Finding a crystal with a target minimum direct gap among crystals that contain nitrogen

Here the search is over 10 crystals that contain nitrogen for a minimum direct gap of 4.152 eV, allowing 0.100 eV. The calculations are done one at a time with rVV10 in Quantum ESPRESSO 7.5. For the structures themselves, a relaxation with r2SCAN was done first, and these calculations start from it.

Here is the mean atomic mass of every candidate, which is already available.

| candidate | mean atomic mass (u) |
|---|---|
| ZnGaNO (Pmc2_1) | 41.3 |
| ZnAlNO (Pmc2_1) | 30.6 |
| NaN3 (R-3m) | 16.3 |
| LiN3 (R-3m) | 12.2 |
| ScInN2 (P4/nmm) | 46.9 |
| YGaIn2N4 (Pm) | 55.5 |
| Al2GaN3 (P4/nmm) | 27.6 |
| RbN3 (R-3m) | 31.9 |
| ZnSiN2 (R3m) | 30.4 |
| KN3 (R-3m) | 20.3 |

For crystals that contain nitrogen, earlier results show that those with a higher mean atomic mass mostly have a smaller minimum direct gap. That helps decide which candidate to try next. I started with YGaIn2N4, whose minimum direct gap comes out as 0.629 eV. That falls short, so the next candidate is Al2GaN3, with a lower mean atomic mass of 27.6 u. Its result is 2.391 eV. This is too low. Going to a lower mean atomic mass leads to LiN3, at 12.2 u, which gives 4.090 eV. This crystal matches the target within tolerance, which ends the search.